This entry determines, by calculations with PBEsol in GPAW 26.7.0, the biaxial strain in the (010) plane that brings the minimum direct gap of Al3InO6 (Cm) to 3.245 eV within 0.010 eV. Runs can be performed only at 0, +0.8, +1.6 and +2.4 %.

At +0.8 %, the starting point, the result is 3.322 eV. Since the result is too high and its trend with the setting is not yet known, a further run follows at +2.4 %, with 3.138 eV. Linear estimation from the last two runs suggests +1.47 %. Taking the nearest available setting, +1.6 %, one obtains 3.240 eV. This falls within the tolerance of the target, so the search ends.